**Tuning the in-plane stress of Al2FeF9 (P-3m1) by biaxial strain in the (0001) plane**

Using GPAW 26.7.0 with PBE, we change the biaxial strain in the (0001) plane for Al2FeF9 (P-3m1) until its in-plane stress lies within 0.300 GPa of -1.574 GPa. The available settings are -2, -1, +1 and +2 %, and no others.

We start at +2 % and obtain 3.076 GPa. So far the result is too high, and more stretching needs more tensile stress. The search therefore moves to -1 % and obtains -1.605 GPa. The result is close enough to -1.574 GPa, and the search ends here.